Out of 11 point defects in crystals that contain nitrogen, which one has a substitution energy of 1.4 eV within 0.2 eV? Candidates are calculated one at a time with PBE in VASP to answer this. For each candidate, the change in volume per atom is known from previous calculations and is shown below.

```
candidate  crystal structure                                                                 defect  change in volume (%)
TaN                  WC type                                             Bi-doped, cell of 36 atoms                 2.291
HfNbCN                   R3m                                             Mo-doped, cell of 28 atoms                -0.478
ScInN2                 P-3m1                                             Zn-doped, cell of 36 atoms                -0.927
TaWMoN3                   R3  Bi-doped, +0.75% biaxial strain in the (0001) plane, cell of 24 atoms                 3.057
GaAl3N4               Pmc2_1                                             In-doped, cell of 32 atoms                 2.773
Al2GaInN4              P-42m                                             Mg-doped, cell of 32 atoms                -1.235
TaW2N3                 P-6m2                                              C-doped, cell of 24 atoms                 0.129
NbMoCN                   R3m                                              W-doped, cell of 28 atoms                 0.064
Sn3N4                 P6_3/m                                              S-doped, cell of 28 atoms                 1.667
CdSiN2                   R3m                                              S-doped, cell of 28 atoms                 4.777
Nb2W3C2N3              P-6m2                                              P-doped, cell of 40 atoms                 2.091
```

In earlier results for point defects in crystals that contain nitrogen, those with a larger change in volume per atom have mostly had a higher substitution energy as well, and this guides the choice here.

For the first candidate, Bi-doped TaN, the calculated substitution energy is 6.8 eV. Being too high, this calls for a candidate with a change in volume per atom that is smaller. Mg-doped Al2GaInN4, at -1.235 %, gives -0.3 eV. The last two results, joined by a straight line, suggest a change in volume per atom of about -0.391 %. That makes Mo-doped HfNbCN the next choice, with -0.478 %, and it returns 1.4 eV. Since this meets the target value 1.4 eV, the search is finished.